# Adjusting the share of Te replaced by Se to reach a target lattice parameter a in W3MoTe8 (Pm)

The task was to determine the share of Te replaced by Se that brings the lattice parameter a of W3MoTe8 (Pm) to 6.21 Å within 0.02 Å. I used PBE+D3(BJ) in GPAW 26.7.0 for this. Please keep in mind that the runs are restricted to 0, 12.5, 62.5, 75 and 100 %.

The first run, at 0 %, gave 6.28 Å.

With the extreme setting of the first run giving too high a result, every remaining candidate lay on a single side of it. Of these, 12.5 % was tried next, and the calculation returned 6.21 Å.

As this is within the tolerance, no further runs were needed. The search took two runs in total.